This section searches 8 crystals of space group P4/m for a crystal with a density of states near the Fermi level of 0.129 states/eV per atom, to within 0.010 states/eV per atom. Each candidate in turn is calculated in GPAW with PBEsol. Values of the mean nearest-neighbour distance, known from earlier calculations, are available for all candidates and are gathered below.

```
candidate   mean nearest-neighbour distance (Å)
LaYB4C4                                  1.7681
Li2TaNbSe6                               2.5910
SrScB4C4                                 1.7512
MnFeMo4B4                                2.1207
MnCr4FeB4                                2.0244
CaTiB4C4                                 1.7138
Li2NbVSe6                                2.5288
MnFeW4B4                                 2.1264
```

Among crystals of space group P4/m, a larger mean nearest-neighbour distance has mostly gone together with a higher density of states near the Fermi level in earlier results, and the search makes use of this.

We begin with Li2TaNbSe6, which gives 0.262 states/eV per atom. Since the value exceeds the target, the search moves to Li2NbVSe6, whose mean nearest-neighbour distance of 2.5288 Å is smaller. Its result is 0.411 states/eV per atom. The step to Li2NbVSe6 did not bring the value closer to the target, despite the rule of thumb. Evidently the mean nearest-neighbour distance is not the only factor, and the search proceeds. With the last value too high, MnFeMo4B4 is taken next, as its mean nearest-neighbour distance (2.1207 Å) is smaller. The calculation yields 0.480 states/eV per atom. Contrary to the rule of thumb, MnFeMo4B4 lies further from the target than the previous candidate. The mean nearest-neighbour distance alone does not decide the outcome, and the search goes on. Since the value exceeds the target, the search moves to CaTiB4C4, whose mean nearest-neighbour distance of 1.7138 Å is smaller. Its result is 0.133 states/eV per atom. This crystal is the one sought, and the search ends after four runs.